Among 10 crystals of space group Im-3m, we searched for one with a density of 6.9 g/cm³, within 0.4 g/cm³, calculating the density with PBE in VASP for one candidate at a time. For all candidates, the mean atomic mass was available beforehand and is listed below.

| candidate | mean atomic mass (u) |
|---|---|
| TlRh4 | 123.2 |
| W3Si | 144.9 |
| Si3S2 | 29.7 |
| HfGe4 | 93.8 |
| GeP4 | 39.3 |
| Mg7Se | 31.1 |
| Li3Au5 | 125.7 |
| MoH3 | 24.7 |
| Si4Ge | 37.0 |
| Ti3Al4Ni | 38.8 |

Previous results on crystals of space group Im-3m showed the mean atomic mass and the density mostly rising together, those with a higher mean atomic mass having a higher density. This guided the search. For Ti3Al4Ni, calculated first, the density came out as 4.2 g/cm³. The result fell short of the target, so a candidate with a higher mean atomic mass was calculated next. For HfGe4, with 93.8 u, the result was 6.7 g/cm³. The search among crystals ended here, as this candidate matched the target within the tolerance.